## Screening crystals that contain arsenic for a wanted minimum direct gap

Here the search is over 11 crystals that contain arsenic for a minimum direct gap of 2.398 eV, allowing 0.040 eV. The calculations are done one at a time with HSE06@PBE in GPAW. For the structures themselves, a relaxation with r2SCAN was done first, and these calculations start from it.

The mean atomic mass is already known for every candidate, as listed below.

| candidate | structure | mean atomic mass (u) |
|---|---|---|
| Al3SbAs2 | Cm | 58.8 |
| AlInAsP | Pmn2_1 | 61.9 |
| Zn2Ge2AsP3 | C2 | 55.5 |
| Ca4As2O | I4/mmm | 46.6 |
| Al6SbAs3P2 | Cm | 47.5 |
| ZnSiAsP | Cc | 49.8 |
| Ga8As5P3 | P2 | 64.1 |
| As2O3 | P-3m1 | 39.6 |
| Ca2AsH3O6 | P-62m | 21.2 |
| AlGaInAs3 | P3m1 | 72.7 |
| AlGa4As5 | Imm2 | 68.0 |

For crystals that contain arsenic, earlier results show that those with a higher mean atomic mass mostly have a smaller minimum direct gap. That helps decide which candidate to try next. Starting with AlGa4As5, the calculated minimum direct gap is 1.484 eV. Too low, so the next choice is Ca4As2O, whose mean atomic mass is lower at 46.6 u. The result is 2.416 eV. That is within tolerance, so this crystal is the answer to the search.